Dependence of the strain normal to the plane of SiC (P6_3mc) on biaxial strain in the (0001) plane

At what biaxial strain in the (0001) plane does the strain normal to the plane of SiC (P6_3mc) come to 1.3 %, within 0.1 %? Calculations with CHGNet 0.3.0 in the chgnet package answer this. The computed data cover only the settings -1.5, -0.75, +0.75 and +1.5 %.

Run one, at -0.75 %, gives 0.8 %.

With the current value too low, the search moves to -1.5 %, because a crystal that is stretched in a plane usually gets thinner across it. This setting gives 1.3 %. The target of 1.3 % is thus met within the tolerance.